Among 14 crystals that contain tin, we seek one with a maximum zone-centre phonon frequency without LO shift of 683.7 cm⁻¹ ± 30.0 cm⁻¹, computing candidates in turn with SevenNet-0 using SevenNet. Each candidate's bulk modulus, taken from earlier calculations, is listed in the table.

| candidate | bulk modulus (GPa) |
|---|---|
| Ba2TaSnO6 (P4/mmm) | 95.13 |
| Ti5SnC6 (C2/m) | 235.09 |
| Si2GeSnO8 (Pmmm) | 235.58 |
| HfSiGeSnO8 (Imm2) | 218.26 |
| Sn3PbO8 (Cmmm) | 151.35 |
| NiAuPd4Sn2 (Pmmm) | 139.80 |
| Ag2PdSn (Pm) | 77.92 |
| CuAu3Sn4 (C2/m) | 70.49 |
| NiCu2Sn (P2_1/m) | 127.63 |
| TiSnSO2 (P4/mmm) | 116.49 |
| NiCu5Sn2 (Pmm2) | 121.35 |
| Na2Sn2O3 (R-3m) | 27.83 |
| CoAu5Sn6 (P-3m1) | 77.31 |
| Si4GeSnN8 (Pm) | 175.65 |

Earlier results show that crystals that contain tin with a higher bulk modulus mostly have a higher maximum zone-centre phonon frequency without LO shift. The selection follows this trend.

The calculation begins with NiAuPd4Sn2 and yields 162.7 cm⁻¹.

Since the value lies below the target, we turn to Ti5SnC6, whose bulk modulus is higher at 235.09 GPa. It gives 653.7 cm⁻¹.

This crystal is the one sought, and the search ends.